Searching crystals that contain barium for a chosen volume per atom

A volume per atom of 10.595 Å³, within 0.800 Å³, is wanted from one of 12 crystals that contain barium. Calculations with vdW-DF-C09 in SIESTA test the candidates one after another.

The mean atomic mass of every candidate is known in advance. It is listed below.

```json
[
  {"candidate": "BaPd2Sb2", "structure": "P4/mmm", "mean atomic mass (u)": 118.7},
  {"candidate": "BaNa2SiTe4", "structure": "I-42m", "mean atomic mass (u)": 90.2},
  {"candidate": "Ba3Al2In2", "structure": "Immm", "mean atomic mass (u)": 99.4},
  {"candidate": "BaAg2S2", "structure": "P-3m1", "mean atomic mass (u)": 83.4},
  {"candidate": "BaAl2SnO6", "structure": "P4/mmm", "mean atomic mass (u)": 40.6},
  {"candidate": "BaCd2TeC", "structure": "P3m1", "mean atomic mass (u)": 100.4},
  {"candidate": "BaPd2Bi2", "structure": "P4/mmm", "mean atomic mass (u)": 153.6},
  {"candidate": "Ba2ZrTiO6", "structure": "Fm-3m", "mean atomic mass (u)": 51.0},
  {"candidate": "Ba2RuPbO6", "structure": "P4/mmm", "mean atomic mass (u)": 67.9},
  {"candidate": "Ba2ZrPbO6", "structure": "P4/mmm", "mean atomic mass (u)": 66.9},
  {"candidate": "BaPd2As2", "structure": "P4/mmm", "mean atomic mass (u)": 100.0},
  {"candidate": "BaPd2P2", "structure": "P4/mmm", "mean atomic mass (u)": 82.4}
]
```

Earlier results on crystals that contain barium show mean atomic mass and volume per atom rising together in most cases. So a higher mean atomic mass points to a larger volume per atom. The first calculation, for BaPd2P2, gives a volume per atom of 19.882 Å³. We need to come down, so we choose Ba2ZrTiO6, whose mean atomic mass is lower, at 51.0 u. This gives 13.615 Å³. Since the value is too high, the next candidate has a lower mean atomic mass. That is BaAl2SnO6, with 40.6 u. Its result is 10.909 Å³. That matches the target of 10.595 Å³. The search ends here.